Using r2SCAN+rVV10 in VASP, I search for the biaxial strain in the (001) plane that gives ZrHfO4 (P-4m2) a minimum direct gap of 5.052 eV, with a tolerance of 0.030 eV. Before these calculations, I relaxed the crystal structures with PBEsol. The workflow only runs at a fixed set of settings, so I can choose among -2, -1, 0, +1 and +2 % and no other values.

Starting at +2 %, I get 4.487 eV. Because the first run, at the end of the range, gave a value that was too low, I could only move in one direction. I chose 0 % and obtained 4.926 eV. From the last two runs, a linear estimate gives roughly -0.6 %. I use -1 %, as close as the settings allow, and get 4.992 eV. A straight line through the last two runs reaches the target at about -1.9 %. The nearest available setting is -2 %, which gives 5.059 eV. With that, the target is met and no further runs are needed.